**Tuning the volume per atom of ZnCdMo2O8 (P2) by biaxial strain in the (100) plane**

The question addressed here is at which biaxial strain in the (100) plane the volume per atom of ZnCdMo2O8 (P2) comes to 11.58 Å³ within 0.01 Å³. Calculations with PBEsol in VASP provide the answer. Runs can be carried out at -0.8, 0, +0.8 and +1.6 %, and at no other setting.

The search begins at 0 %, where the result is 11.67 Å³. It is known that stretching a crystal usually gives it more volume. As the result so far is too high, the search moves to -0.8 %, where the value is 11.58 Å³. This satisfies the tolerance, which concludes the search.